## Which of the silicon-doped crystals has the substitution energy we are after?

We have 16 silicon-doped crystals and want one whose substitution energy is -1.722 eV, give or take 0.100 eV. The substitution energy is calculated with UPET 0.3.1 at the PET-OMAD-S level, one crystal at a time.

Before we begin, it helps to look at the change in volume per atom of each candidate, known from earlier calculations.

```
candidate   crystal structure                                                                defect  change in volume (%)
RuAs2                    Pnnm                                            Si-doped, cell of 24 atoms                -0.585
AlGaSbAs                  R3m  Si-doped, +0.8% biaxial strain in the (0001) plane, cell of 28 atoms                 0.011
CaNi2As2               I4/mmm                                            Si-doped, cell of 25 atoms                -0.883
Ga2InN3                 I-4m2     Si-doped, +2% biaxial strain in the (001) plane, cell of 30 atoms                -0.873
Al4W                       Cm                                            Si-doped, cell of 30 atoms                -0.587
Al2Ga4P5N                  C2                                            Si-doped, cell of 36 atoms                -0.553
AlPtMo6                  Pm-3                                            Si-doped, cell of 32 atoms                -0.412
MgAl2Cu                  Cmcm                                            Si-doped, cell of 32 atoms                -0.716
Ga2InBi2Sb               P3m1                                            Si-doped, cell of 24 atoms                 0.116
TiAlCu2               Heusler                                            Si-doped, cell of 32 atoms                -0.639
GaIn3O6                    R3                                            Si-doped, cell of 40 atoms                -1.154
Ti4As3                  I-43d                                            Si-doped, cell of 28 atoms                -0.333
In2AsP                  P-4m2                                            Si-doped, cell of 32 atoms                -0.148
AlGa5P6                  C222                                            Si-doped, cell of 24 atoms                 0.824
In8As5N3                I-4m2                                            Si-doped, cell of 32 atoms                -0.350
ScAlN2                   C2/m                                            Si-doped, cell of 24 atoms                 0.207
```

Earlier results for silicon-doped crystals show that those with a larger change in volume per atom mostly have a higher substitution energy. We use this to guide our choice.

The search starts with Si-doped TiAlCu2, for which we obtain 0.377 eV. That is too high, so we pick a crystal with a smaller change in volume per atom: Si-doped CaNi2As2, whose change in volume per atom is -0.883 %. It gives -0.180 eV. The result is above the target, so the next candidate should have a smaller change in volume per atom. We choose Si-doped GaIn3O6, with -1.154 %, and get -1.662 eV. The result is near enough to -1.722 eV, and this crystal is the one we wanted.